The task is to find, among 10 crystals of space group Pnnm, a crystal with a minimum optical phonon frequency of 220.19 cm⁻¹, to within 5.00 cm⁻¹, calculating one candidate at a time with r2SCAN in the unnamed code.

The earlier calculations give us the mean nearest-neighbour distance of every candidate, as the table shows:

<table>
<tr><th>candidate</th><th>mean nearest-neighbour distance (Å)</th></tr>
<tr><td>SrCl2</td><td>2.897</td></tr>
<tr><td>CaCl2</td><td>2.743</td></tr>
<tr><td>MgCl2</td><td>2.488</td></tr>
<tr><td>AlSe</td><td>2.432</td></tr>
<tr><td>GaSe</td><td>2.452</td></tr>
<tr><td>OsP2</td><td>2.281</td></tr>
<tr><td>FeP2</td><td>2.239</td></tr>
<tr><td>FeSb2</td><td>2.565</td></tr>
<tr><td>InSe</td><td>2.648</td></tr>
<tr><td>Bi2SO2</td><td>2.368</td></tr>
</table>

Earlier results for crystals of space group Pnnm show that a larger mean nearest-neighbour distance mostly goes with a lower minimum optical phonon frequency, and we use that to pick the next candidate.

The first candidate is OsP2, with a minimum optical phonon frequency of 157.29 cm⁻¹. Since that is too low, FeP2, with a smaller mean nearest-neighbour distance of 2.239 Å, is next. Result: 223.45 cm⁻¹. That settles it: this crystal is the one we were looking for.